The task is to find the share of Mg replaced by Cd at which Mg4SiSnO8 (F-43m) has a density of 6.438 g/cm³, within 0.100 g/cm³. The calculations use SevenNet-0 in SevenNet 0.13.0. Runs are possible only at 0, 25, 50, 75 and 100 %.

A first calculation at 50 % yields 5.369 g/cm³.
The value is too low. A single run gives no direction, so the next try is at 75 %. The result is 5.927 g/cm³.
Joined by a straight line, the last two runs reach the target at about 98 %. So the next run is at 100 %, the nearest setting available. It gives 6.435 g/cm³.
This meets the target of 6.438 g/cm³. The search took three runs.